Matching a desired change in volume per atom within a set of point defects in crystals that contain selenium

In this example we ask which of 14 point defects in crystals that contain selenium has a change in volume per atom of -0.5 %, within 0.1 %. The change in volume per atom is calculated for one candidate at a time, using PBE+D3(BJ) in VASP. Earlier calculations have already given the distance to the site's neighbours of every candidate. These values are collected in the following table.

| candidate | crystal structure | defect | mean distance to neighbours (Å) |
|---|---|---|---|
| WMo3Se5S3 | P3m1 | Sb-doped, cell of 36 atoms | 2.7263 |
| Sn2TeSeS2 | P3m1 | 25% Bi, −0.75% biaxial strain in the (0001) plane | 3.0012 |
| Mo3TeSe4S | Cm | I-doped, cell of 27 atoms | 2.7129 |
| Pt2Te2SeS | P3m1 | P-doped, cell of 24 atoms | 2.4746 |
| Pt2Se3S | P3m1 | Sb-doped, cell of 24 atoms | 2.6500 |
| Sb2Te2Se | R-3m | P-doped, −0.8% biaxial strain in the (0001) plane, cell of 35 atoms | 2.8490 |
| PtSnSe2S2 | P3m1 | Nb-doped, cell of 24 atoms | 2.5447 |
| HfSeS | P3m1 | Cl-doped, cell of 27 atoms | 2.6714 |
| Al2SeS | P-6m2 | 12.5% P | 2.2955 |
| MoSe2 | P6_3/mmc | 25% P, −3% biaxial strain in the (0001) plane | 2.4196 |
| Bi3Sb3Te5Se4 | Cm | I-doped, cell of 30 atoms | 3.3086 |
| WMoSeS3 | P3m1 | P-doped, cell of 36 atoms | 2.4303 |
| NbMoSe4 | P-3m1 | 25% Ta | 2.5811 |
| ZrSnTeSe3 | P3m1 | Sb-doped, cell of 24 atoms | 2.7803 |

For point defects in crystals that contain selenium, earlier results suggest a simple rule: where the distance to the site's neighbours is larger, the change in volume per atom is mostly larger as well. We let this rule guide the search. Our starting candidate is Sn2TeSeS2 with 25% Bi, whose change in volume per atom is found to be 2.1 %. The result lies above the target. We therefore turn to NbMoSe4 with 25% Ta, which has a smaller distance to the site's neighbours of 2.5811 Å, and obtain 0.0 %. Assuming a straight line through the two most recent points, the target should correspond to a distance to the site's neighbours of about 2.4811 Å. We therefore calculate P-doped Pt2Te2SeS, whose distance to the site's neighbours of 2.4746 Å is closest, and obtain -0.3 %. From a straight line through the last two results we estimate a distance to the site's neighbours of about 2.4036 Å. The best match among the remaining crystals is MoSe2 with 25% P (2.4196 Å), for which we find -3.5 %. Because this is too low, the next run is for P-doped WMoSeS3, a crystal with a larger distance to the site's neighbours (2.4303 Å). It yields -0.5 %. This is the crystal we were looking for, and the search ends here after five runs.